**Target density for Nb (bcc): search over pressure**

At which pressure does the density of Nb (bcc) come to 9.34 g/cm³, within 0.03 g/cm³? Calculations with PBEsol in VASP are used to answer this. Calculations are available only at the following settings: 0, 3, 6, 9 and 12 GPa.

Run 1 is made at 6 GPa and gives 9.09 g/cm³. It is known that pressure raises the density. As the value was too low, the search moved to 9 GPa, and the result was 9.22 g/cm³. The linear estimate from the last two runs is about 11.8 GPa. The run is made at 12 GPa, the nearest available setting, and gives 9.35 g/cm³. The deviation from the target is within the tolerance. The search therefore ends.